The aim is to find the pressure at which the minimum direct gap of Sb2CO5 (Imm2) equals 1.297 eV to within 0.010 eV. Calculations were performed with PBE+D3(BJ) in GPAW. The computed settings are restricted to 0, 1.5, 3 and 4.5 GPa.

At 4.5 GPa, the first calculation yields 1.513 eV. A value that is too high at the very end of the range leaves only the settings on one side to be tried, and the search accordingly moved to 3 GPa, where the result was 1.447 eV. The last two results, connected by a straight line, meet the target at about -0.4 GPa. At 0 GPa, the closest available setting, the result is 1.302 eV. The deviation from the target of 1.297 eV is within the tolerance, and the search ends after three runs.